The lattice thermal conductivity at 300 K of crystals of two elements and the search for a prescribed value

Among 14 crystals of two elements, a crystal is sought whose lattice thermal conductivity at 300 K is 65.80 W/(m K), to within 3.00 W/(m K). For this purpose the lattice thermal conductivity at 300 K is calculated candidate by candidate with PET-OMAD-S using UPET.

Earlier calculations provide the transverse speed of sound for every candidate. These values are collected in the following table.

```
candidate     structure  transverse speed of sound (km/s)
Si9Sn               I-4                               3.9
Ge11Sn3             R3m                               2.3
Si9Pb              Imm2                               3.4
GeSe                R3m                               2.1
MgTe2              Pa-3                               2.1
CdTe           wurtzite                               1.5
BaS           rock salt                               2.3
FeP2               Pnnm                               5.1
BN          zinc blende                               9.8
SiO2              I-42d                               3.7
AlAs        zinc blende                               3.1
MgS           rock salt                               4.5
Na2O       antifluorite                               3.5
CdSe           wurtzite                               1.6
```

The choice is guided by a trend seen in earlier results for crystals of two elements: among them, a higher transverse speed of sound mostly goes with a higher lattice thermal conductivity at 300 K.

The first candidate is MgTe2, for which a lattice thermal conductivity at 300 K of 3.13 W/(m K) is obtained.

To raise the result, a crystal with a higher transverse speed of sound is required, and AlAs, with 3.1 km/s, is selected. It gives 63.84 W/(m K).

With this, the crystal that was sought has been found.